## Choice of biaxial strain in the (0001) plane for a target elastic constant C13 in AlInAs2 (R3m)

For AlInAs2 (R3m) I look for the biaxial strain in the (0001) plane that brings the elastic constant C13 to 30.04 GPa within 0.40 GPa. The runs are PBEsol calculations done in Quantum ESPRESSO 7.5. The available settings are limited to -1, 0, +1 and +2 %. No other settings can be run.

The run at 0 % comes first and gives 35.31 GPa. Too high. To find the direction I need a second point, and at −1 % I obtain 38.24 GPa. On a straight line through the last two runs the target lies at about +1.8 %, so I go to +2 %, the nearest setting on offer. It gives 29.82 GPa. This meets the target of 30.04 GPa within the tolerance, so no further run is needed.